Our question concerns AlGaPN (Pmm2): for which biaxial strain in the (010) plane is its volume per atom equal to 15.579 Å³, within a tolerance of 0.020 Å³? We answer it by calculation, using Quantum ESPRESSO 7.5 with PBE. The available settings are limited to -1, -0.5, 0, +0.5 and +1 %, and the answer must be sought among these.

The first run, at +0.5 %, gives 15.622 Å³.

The current value is too high. From physics we expect the following: stretching a crystal usually gives it more volume. Following this, we continue with -0.5 % and obtain 15.408 Å³.

The target lies between the results at -0.5 % and +0.5 %, so we next try 0 %, which lies between them. It gives 15.507 Å³.

No available setting gives a result within the tolerance. The neighbouring settings 0 % and +0.5 % give results on either side of the target of 15.579 Å³, yet both miss it. Of these, +0.5 % comes closest, with 15.622 Å³. Interpolating linearly between them, we would expect the target at about +0.31 %.